Finding the pressure that gives ReWO6 (P4/mmm) the wanted lattice parameter c

Question: which pressure brings the lattice parameter c of ReWO6 (P4/mmm) to 3.734 Å, within 0.002 Å? We use PET-MAD-S 1.6 calculations in UPET to find out. Pick the setting from this list: 0, 3, 6 and 9 GPa. Other values cannot be run.

The search starts at 0 GPa, with a result of 3.765 Å.

The current value is too high. Because pressure usually shortens the lattice parameters, the next setting is 6 GPa. This run gives 3.735 Å. This is within the tolerance, so the search ends.